Cu2O (Pn-3m): finding the biaxial strain in the (001) plane that gives a target volume per atom

This section finds the biaxial strain in the (001) plane that gives Cu2O (Pn-3m) a volume per atom of 13.119 Å³, within 0.008 Å³. All runs used MACE-MPA-0 as implemented in MACE. Only -1.2, 0, +1.2 and +2.4 % are available as settings for the runs.

The first run, at 0 %, gives 13.175 Å³. The current result is too high. Because stretching a crystal usually gives it more volume, the search moved to −1.2 %, which gave 13.118 Å³. The search stops here, since the result matches 13.119 Å³ within the tolerance.